Selection of a crystal with a target volume per atom from crystals of space group I4/mmm

The question addressed here is which of 13 crystals of space group I4/mmm has a volume per atom of 23.29 Å³, within 0.80 Å³. The volume per atom is calculated with PBE in VASP, one candidate at a time. The table below lists the candidates together with their mean atomic masses, which are already known.

| candidate | mean atomic mass (u) |
|---|---|
| CaOs3 | 153 |
| SiGeTe2S2 | 70 |
| NbC2 | 39 |
| SnAs2 | 90 |
| Ti4C3 | 33 |
| MoAs3 | 80 |
| Bi2Te | 182 |
| KPd2Se2I | 89 |
| LiSi2N2 | 18 |
| In2GeO2 | 67 |
| MgO | 20 |
| CuGe2 | 70 |
| B3C | 11 |

For crystals of space group I4/mmm, earlier results indicate that the volume per atom is mostly larger where the mean atomic mass is higher. The choice of the next candidate follows this. A first calculation for MoAs3 yields 17.17 Å³. This is too low, so a crystal with a higher mean atomic mass is taken next: SnAs2, whose mean atomic mass is 90 u. It gives 22.77 Å³. Having reached the target after two runs, the search ends with this crystal.